Strain along [100] under uniaxial stress as a control on the uniaxial stress of SrHfO3 (Cmcm)

Using MACE-MPA-0 in MACE, we searched for the strain along [100] under uniaxial stress giving a uniaxial stress of 1.249 GPa for SrHfO3 (Cmcm), to within 0.300 GPa. Runs were possible only at -1, -0.5, +0.5 and +1 %.

A first run at +1 % gave 2.461 GPa.
So far the value had been too high. As more stretching needs more tensile stress, the search continued at +0.5 %, where the result was 1.256 GPa.
The value was within the tolerance, which ended the search.